# Which strain along [001] under uniaxial stress gives ZrVSe2S2 (Pm) the wanted maximum atomic spin moment

Using VASP 6.6.1 with LDA, we vary the strain along [001] under uniaxial stress for ZrVSe2S2 (Pm) until its maximum atomic spin moment comes to 0.70 μB, within 0.01 μB. Structures used here come from earlier relaxations with PBE+D3(BJ). Runs are possible only at -1, 0, +1 and +2 %, so the answer is limited to these settings.

The first run, at 0 %, gives 0.75 μB. This is too high, and one run does not show which way to go. A second run at -1 % gives 0.70 μB. That meets the target of 0.70 μB within the tolerance. The search ends after two runs.